The target is a volume per atom of 16.056 Å³ for B2SbAs (R3m), with a tolerance of 0.040 Å³. The setting varied is the strain along [0001] under uniaxial stress. Each run uses PBEsol in GPAW. Calculations are available only at -3, -1.5, 0, +1.5 and +3 %.

The search starts at 0 %. The result is 15.672 Å³.

A result that is too low calls for a change of setting. The change is chosen because stretching a crystal usually gives it more volume. +3 % is taken next. It yields 16.035 Å³. The target of 16.056 Å³ is reached within the tolerance. The search ends after two runs.